**A search by density of states near the Fermi level among crystals of space group Fm-3m**

Among 9 crystals of space group Fm-3m, we look for one that reaches a density of states near the Fermi level of 0.533 states/eV per atom, within 0.010 states/eV per atom, calculating each candidate with LDA in GPAW 26.7.0. We start from the mean atomic mass of each candidate, which the table gives:

| candidate | mean atomic mass (u) |
|---|---|
| K2TaCl6 | 52 |
| Ba2FeCoO6 | 49 |
| AlW3 | 145 |
| Li3Ga | 23 |
| Ba2SbPSe6 | 90 |
| Ba2SbPTe6 | 119 |
| Ga3Te | 84 |
| AlCu3 | 54 |
| Ba2SbPS6 | 62 |

Earlier results for crystals of space group Fm-3m guide the search. In these crystals, the density of states near the Fermi level is mostly higher when the mean atomic mass is higher.

The search starts with Ba2FeCoO6, whose density of states near the Fermi level comes out as 0.478 states/eV per atom. Since the value is too low, we choose Ba2SbPS6, with a higher mean atomic mass of 62 u. The calculation gives 0.455 states/eV per atom. Ba2SbPS6 does not follow the rule of thumb: its result lies further from the target, so more than the mean atomic mass matters. Since the value is too low, we choose Ga3Te, with a higher mean atomic mass of 84 u. The calculation gives 0.538 states/eV per atom. With this result, the search has found the crystal it needs.